Among 17 crystals that contain silver, I want the one whose elastic constant C44 comes to 100 GPa within 4 GPa. The elastic constant C44 is calculated with PBEsol in the unnamed code, candidate by candidate.

For each candidate the formation energy is already known from earlier calculations, as follows.

| candidate | structure | formation energy (eV/atom) |
|---|---|---|
| TiGa2Ag | P4/mmm | -0.334 |
| Al3CoAg | P3m1 | -0.303 |
| ScAgSe2 | I-42d | -0.925 |
| Al3AgAs2Se2 | P-4m2 | -0.487 |
| Na3AgO2 | R-3m | -0.847 |
| Ga2AgAuO4 | P-6m2 | -1.258 |
| Co2AgMo | P4/mmm | 0.423 |
| AlCu2Ag | F-43m | -0.080 |
| NiAg | R-3m | 0.278 |
| Ca3Ag3AsP2 | P-62m | -0.816 |
| AgRu3 | I4/mmm | 0.538 |
| LiAg | CsCl type | -0.187 |
| TiCo6AgC2 | P4/mmm | -0.089 |
| CuAgPt | half-Heusler | 0.301 |
| GaInAg2Se4 | I-4 | -0.390 |
| AlAgHg2Te4 | I-42m | -0.219 |
| LaAg2 | P6/mmm | -0.271 |

Earlier results for crystals that contain silver show that those with a higher formation energy mostly have a higher elastic constant C44. I use this to choose the next candidate.

1. I begin with TiGa2Ag and get 65 GPa.
2. The result is too low. Next is AlCu2Ag, with a formation energy of -0.080 eV/atom, which is higher. It gives 81 GPa.
3. Linear estimate: a formation energy of about 0.222 eV/atom. Among the remaining crystals NiAg comes closest at 0.278 eV/atom. It gives 51 GPa.
4. The result for NiAg moved away from the target, against the rule of thumb, so formation energy is not all that counts. I carry on. Since the value is too low, I pick AgRu3, whose formation energy is higher at 0.538 eV/atom. Result: 171 GPa.
5. Drawing a straight line through the last two points, I expect the target near a formation energy of 0.384 eV/atom. I take Co2AgMo (0.423 eV/atom) and get 102 GPa.

This is the crystal sought. Search finished after five runs.